### Selecting from crystals of space group I-4 by band gap

The question is which of 13 crystals of space group I-4 has a band gap of 2.37 eV within 0.20 eV. To answer it, we calculate the band gap with HSE06 in VASP, taking the candidates one by one. Before these calculations were made, the crystal structures had been relaxed with a different method, PBEsol. We already know the mean atomic mass of all the candidates, and it is given in the following table.

```json
[
  {"candidate": "AlGa4As5", "mean atomic mass (u)": 68.05},
  {"candidate": "CdCu2GeTe4", "mean atomic mass (u)": 102.82},
  {"candidate": "Cr2AgBiO8", "mean atomic mass (u)": 45.74},
  {"candidate": "ZrHfSi2O8", "mean atomic mass (u)": 37.82},
  {"candidate": "Al4GaAs5", "mean atomic mass (u)": 55.23},
  {"candidate": "BaMgWMoO8", "mean atomic mass (u)": 47.45},
  {"candidate": "Zr2SiGeO8", "mean atomic mass (u)": 34.26},
  {"candidate": "Na2AlBS4", "mean atomic mass (u)": 26.50},
  {"candidate": "ZrSi5N8", "mean atomic mass (u)": 24.55},
  {"candidate": "BeSe4S", "mean atomic mass (u)": 59.49},
  {"candidate": "GaInCu2Se4", "mean atomic mass (u)": 78.44},
  {"candidate": "LiAl2AgTe4", "mean atomic mass (u)": 84.90},
  {"candidate": "Li2GePbS4", "mean atomic mass (u)": 52.74}
]
```

For crystals of space group I-4, earlier results suggest that the mean atomic mass and the band gap tend to move in opposite directions: a higher mean atomic mass mostly comes with a smaller band gap. This helps us choose among the candidates. Beginning with CdCu2GeTe4, we find a band gap of 0.40 eV. To raise the result, a candidate with a lower mean atomic mass is selected: GaInCu2Se4 (78.44 u), giving 1.06 eV. A linear estimate from the last two results places the target near a mean atomic mass of 30.05 u. Among those left, Na2AlBS4 comes closest with 26.50 u, and the calculation gives 4.80 eV. By a linear estimate from the last two results, the target should lie at a mean atomic mass of about 60.25 u. The candidate left that comes nearest is BeSe4S, with 59.49 u, and its result is 0.00 eV. The straight line through the two most recent results reaches the target at a mean atomic mass of about 43.20 u. Choosing the nearest remaining crystal, Cr2AgBiO8 with 45.74 u, we find 2.32 eV. This crystal thus meets the target of 2.37 eV within the tolerance, and the search is complete after five runs.